Calculations with PBE in VASP are used to find the biaxial strain in the (100) plane at which the minimum direct gap of TiSiO4 (C2) equals 3.479 eV to within 0.006 eV. Only the settings 0, +0.5, +1 and +1.5 % were available for the runs.

First, +1.5 % is tried, giving 3.425 eV.

Because the opening run already used the outermost setting and came out too low, the search could move in one direction only. The next run used +1 %, with the result 3.482 eV. With this value inside the tolerance, the search is complete after two runs.